At which share of In replaced by Al does the mean nearest-neighbour distance of Ga2In3Sb5 (C2) reach 2.671 Å, within 0.002 Å? Calculations with PBEsol in VASP answer this. Only the settings 0, 33.3, 66.7 and 100 % are available for a run, and the search stays within them.

We start at 33.3 % and obtain 2.686 Å. Too high, and with only one run we cannot yet choose a direction. At 100 %, the second run yields 2.655 Å. A linear estimate gives about 66 %. Since 66.7 % is the nearest available setting, we run it and get 2.670 Å. This meets the target of 2.671 Å within the tolerance, after three runs in total.